## Searching crystals of space group P4/mmm that contain platinum for a wanted maximum atomic spin moment

Take 10 crystals of space group P4/mmm that contain platinum. We look for a maximum atomic spin moment of 2.810 μB, with a tolerance of 0.070 μB. We calculate one crystal after another with AM05 in VASP 6.6.1. Here is the mean nearest-neighbour distance of each candidate. We know these from earlier calculations.

```
candidate	mean nearest-neighbour distance (Å)
CoPt	2.62
FePt3	2.71
Co2Ni5Pt	2.46
Fe2Ni5Pt	2.48
MnFe2NiPt2	2.57
FePt	2.64
Mn2Pd5Pt	2.72
MnFe2CoPt2	2.54
Mn2Ni5Pt	2.49
MnFe2PdPt2	2.65
```

For crystals of space group P4/mmm that contain platinum, a larger mean nearest-neighbour distance mostly goes with a larger maximum atomic spin moment. That is what earlier results show. So it guides which candidate we pick.

The search begins with CoPt. Its maximum atomic spin moment is 1.814 μB.

The result is too low, so the next mean nearest-neighbour distance should be larger. Mn2Pd5Pt has 2.72 Å. It gives 3.775 μB.

The last two results define a straight line. That line reaches the target near a mean nearest-neighbour distance of 2.67 Å. So we take MnFe2PdPt2, at 2.65 Å, and get 3.529 μB.

Above target. We go to FePt, with its smaller mean nearest-neighbour distance of 2.64 Å, and get 2.790 μB.

That result falls inside the tolerance. The search ends here with this crystal, after four runs.